At which biaxial strain in the (001) plane does the in-plane stress of Zr3HfTi2N6 (Cm) come to 4.76 GPa, within 0.50 GPa? This is determined by calculations with PET-OMat-S in UPET 0.3.1. Calculations are restricted to the settings -1, -0.5, +0.5 and +1 %.

A first run at −1 % gives a value of −4.98 GPa.

The result so far is too low, and more stretching needs more tensile stress. On that basis the search continues with +0.5 %, which returns 2.25 GPa.

By a linear estimate the target lies at about +1.02 %. The nearest setting, +1 %, is run next and gives 4.47 GPa.

This agrees with the target within tolerance, which ends the search.